We look for the share of Sb replaced by As that brings the mean nearest-neighbour distance of InSb (I-4m2) to 2.8857 Å, to within 0.0060 Å, calculating with PBEsol in the unnamed code. The settings available for the runs were 0, 25, 50, 75 and 100 %, and no others.

Starting with 50 %, we get 2.8660 Å.

The result falls short of the target, and one run gives no direction, so the next run is at 25 %. It gives 2.8977 Å.

Neither 25 % nor 50 % brings the result within the tolerance, although the target of 2.8857 Å lies between the two, and no setting sits between them. The best we can do is 25 %, which gives 2.8977 Å. Drawing a straight line between the two results, the target would be reached at about 34 %.